# Selecting a crystal from crystals of three elements by its maximum zone-centre phonon frequency without LO shift

Which of 11 crystals of three elements has a maximum zone-centre phonon frequency without LO shift of 88.0 cm⁻¹, within 20.0 cm⁻¹? I calculate the maximum zone-centre phonon frequency without LO shift with PBEsol in GPAW 26.7.0, one candidate at a time. For each candidate, the volume per atom from earlier calculations is:

| candidate | structure | volume per atom (Å³) |
|---|---|---|
| MnRu2Si | Heusler | 12.56 |
| KAgCl2 | P-3m1 | 24.44 |
| Na2CuBr3 | P-3m1 | 23.03 |
| Si3SnC4 | Amm2 | 11.67 |
| SiGe2Sn | I-42d | 24.60 |
| Tl3Br2Cl | P-6m2 | 33.62 |
| Cs5Br4Cl | I4/m | 45.49 |
| MgAgP | half-Heusler | 18.40 |
| HfSiSe | P4/nmm | 17.60 |
| Mg3Te2Se | P3m1 | 30.79 |
| Ti3TlC | Pm-3m | 14.90 |

The choice follows what earlier results show for crystals of three elements, namely that the maximum zone-centre phonon frequency without LO shift tends to fall as the volume per atom rises. For Si3SnC4, the first candidate, the maximum zone-centre phonon frequency without LO shift comes out as 833.6 cm⁻¹. Above the target. A crystal with a larger volume per atom comes next, Tl3Br2Cl with 33.62 Å³, giving 143.8 cm⁻¹. Too high, so I move to a larger volume per atom and pick Cs5Br4Cl (45.49 Å³). The result is 101.1 cm⁻¹. With this crystal the search is complete after three runs.